The aim of this search is to identify, among 8 crystals with the spinel structure, one whose lattice parameter a equals 10.87 Å to within 0.09 Å. Each candidate was calculated individually with SIESTA at the PBE level.

Known values of mean atomic mass for the candidates are collected in the table below.

```
candidate,mean atomic mass (u)
K2MoO4,34.02
MgTi2O4,26.29
MgAl2Se4,56.31
Na2MoO4,29.42
Rb2MoO4,47.27
Li2MoO4,24.83
Cr2CdS4,49.23
ZnIn2Se4,87.27
```

The choice of the next candidate draws on earlier results for crystals with the spinel structure, in which a higher mean atomic mass was mostly accompanied by a larger lattice parameter a. We began with ZnIn2Se4, obtaining a lattice parameter a of 11.39 Å. Since the result is too high, a candidate with a lower mean atomic mass was selected, namely MgAl2Se4 (56.31 u), which gives 10.89 Å. This is the crystal sought, identified after two runs.